# A search among crystals of space group R3m for a chosen transverse speed of sound

We search 12 crystals of space group R3m for a crystal whose transverse speed of sound is 1.86 km/s to within 0.06 km/s. Each candidate is calculated separately with MACE-MPA-0, using MACE 0.3.16.

The following table lists the candidates together with their known mean atomic mass.

| candidate | mean atomic mass (u) |
|---|---|
| ZnAlGa3CdO8 | 39 |
| NaSbTeSe | 88 |
| YSc2Al2N5 | 30 |
| ZrHf2SnO8 | 58 |
| CoNiSi2Ge2 | 53 |
| Si7Ge7SnC | 52 |
| Si6GeSn | 45 |
| YInS2 | 67 |
| Mg4CdS5 | 37 |
| ScZnInO4 | 41 |
| WGeC2 | 70 |
| GaInSbN | 80 |

We can use a trend from earlier results for crystals of space group R3m: those with a higher mean atomic mass mostly show a lower transverse speed of sound. Starting with NaSbTeSe, we obtain 1.72 km/s. The result lies below the target, so we pick GaInSbN, whose mean atomic mass of 80 u is lower. Its result is 1.85 km/s. This crystal meets the target within the tolerance, and no further candidates need to be checked.